We calculate the mean nearest-neighbour distance of 11 crystals that contain iron one by one with CHGNet 0.3.0 in the chgnet package until one lands within 0.0200 Å of 2.5211 Å. Each candidate's mean atomic mass is already known and appears below.

```
candidate  structure  mean atomic mass (u)
BiFeO3           R3c                    63
FeNi2Ir         Pmm2                    91
KHf2FeO6        Amm2                    55
LaFe2Si2      I4/mmm                    61
FeS        NiAs type                    44
Ti4FeS8         C2/m                    39
Fe3SbO7          R3m                    36
NbFePb2O6     P4/mmm                    66
FeNiB2          Amm2                    34
FeNi          P4/nmm                    57
Fe2Si          P-3m1                    47
```

For crystals that contain iron, earlier results link a higher mean atomic mass to a larger mean nearest-neighbour distance in most cases, and the search follows this trend.

Starting with KHf2FeO6, we obtain 2.0751 Å. Too low. The next choice is NbFePb2O6, with a higher mean atomic mass of 66 u, and it returns 2.1465 Å. The value undershoots, so we select FeNi2Ir, whose mean atomic mass of 91 u is higher. This gives 2.5216 Å. This crystal meets the target of 2.5211 Å, so the search ends after three runs.